Which of the crystals that contain mercury has the wanted density

This search goes through 11 crystals that contain mercury to find a density of 6.47 g/cm³, within 0.10 g/cm³. We calculate the density with r2SCAN+SOC in the unnamed code for one crystal at a time.

We start from the mean atomic mass of each candidate, which the table gives:

| candidate | structure | mean atomic mass (u) |
|---|---|---|
| Cu2HgGeS4 | I-42m | 66 |
| HgPbS2 | P-4m2 | 118 |
| ZnHg2Te3 | C2 | 142 |
| AuHg3 | Pm-3n | 200 |
| HgZnTe2 | P6_3mc | 130 |
| Be4HgSe4S | Imm2 | 58 |
| MgCdHgSe3 | P3m1 | 96 |
| Zn3HgTe2SeS | Cm | 95 |
| Cd5HgS6 | P3m1 | 80 |
| CdHgTeS | P3m1 | 118 |
| Nb2Hg2O7 | Fd-3m | 64 |

Among crystals that contain mercury, a higher mean atomic mass mostly goes with a higher density, as earlier results show. The search uses this to choose its candidates.

The first candidate, MgCdHgSe3, gives 5.66 g/cm³.

A higher mean atomic mass should raise the value, so we try HgPbS2 (118 u) and find 6.45 g/cm³.

That matches the target of 6.47 g/cm³, and the search stops after two runs.